Among 15 crystals of three elements, which one comes to a minimum direct gap of 1.8 eV, within 0.1 eV? To find out, HSE06 calculations are run in the unnamed plane-wave code, one crystal at a time. All structures used here come from an earlier relaxation with r2SCAN+rVV10.

Each candidate's mean atomic mass is known beforehand:

```
candidate        mean atomic mass (u)
PtSnS4 (P2/m)                   73.67
GeBi2Te4 (R3m)                 143.00
Sc2GeSe4 (R3m)                  68.35
HCCl2 (P2_1/c)                  20.98
AlSiTe3 (P-31m)                 87.57
TiPtS4 (C2/m)                   61.86
W3Te5Se (Cm)                   140.94
WMoTe4 (Cmm2)                  131.70
As2Te2Se (R-3m)                 96.80
ZnPbSe2 (P-6m2)                107.63
Ga2BrN (P-6m2)                  58.34
Sc2GeS4 (R3m)                   41.54
GeBi2Se4 (R3m)                 115.21
Bi2Te2Se (R-3m)                150.43
SnPS3 (Pc)                      49.17
```

The choice is guided by a trend seen earlier for crystals of three elements. Those with a higher mean atomic mass mostly show a smaller minimum direct gap.

First calculated: Bi2Te2Se, giving 0.7 eV. That is below the target, so the next candidate has a lower mean atomic mass: WMoTe4, at 131.70 u. It gives 1.4 eV. From the last two results, a straight line meets the target at a mean atomic mass of roughly 121.00 u. Among those left, GeBi2Se4 is nearest with 115.21 u, and its result is 0.5 eV. Contrary to the rule of thumb, GeBi2Se4 lands further from the target. The mean atomic mass is clearly not all that counts. We continue. Since the value lies below the target, we take AlSiTe3, whose mean atomic mass is lower at 87.57 u. Its result is 1.9 eV. This crystal is the one that was looked for, so the search stops here.